### The pressure at which Si3GeC2 (Cmc2_1) reaches a given lattice parameter c

The question here is what pressure brings the lattice parameter c of Si3GeC2 (Cmc2_1) to 4.946 Å, within 0.006 Å. Runs with PBEsol in GPAW are used to find it. The settings covered by the runs are 0, 4, 8 and 16 GPa. No other settings can be checked with this data.

The search starts at 0 GPa, where the result is 5.069 Å. At this point the value is too high. The search continues on the side given by the fact that pressure usually shortens the lattice parameters, which leads to 8 GPa and a result of 5.004 Å. The last two runs define a straight line that meets the target at about 15.1 GPa. The nearest setting available is 16 GPa, where the calculation gives 4.944 Å. This is within the tolerance, and the search ends after three runs.